### Search over biaxial strain in the (001) plane for a target minimum direct gap in Ag3PS4 (Pmn2_1)

The question was at which biaxial strain in the (001) plane the minimum direct gap of Ag3PS4 (Pmn2_1) reaches 1.564 eV, within 0.006 eV. We answered it with r2SCAN calculations in VASP 6.6.1. The possible settings were 0, +1.2, +2.4 and +3.6 %, and runs were restricted to these.

At +2.4 %, the first calculation gave 1.514 eV.

The value fell short of the target. To find the direction, we added a run at +1.2 % and obtained 1.566 eV.

With that, the target was met and the search was closed.

Exactly 1.564 eV would lie at about +1.25 %, interpolated between the runs.